ZrHf (R-3m): determination of the thickness of a film with (10-10) faces required for a specified density of states near the Fermi level

This memo sets out a search for the thickness of a film with (10-10) faces giving ZrHf (R-3m) a density of states near the Fermi level of 1.272 states/eV per atom within 0.020 states/eV per atom, using PBEsol calculations in FLEUR MaX-R8.1. For this study, calculations are possible at 3.6, 4.5, 5.4 and 6.3 Å and at no other setting.

A first calculation at 5.4 Å yields 1.314 states/eV per atom. The result exceeds the target, but one run cannot show the trend. A second run at 6.3 Å gives 1.258 states/eV per atom. This is within tolerance of the target, so the search ends after two runs.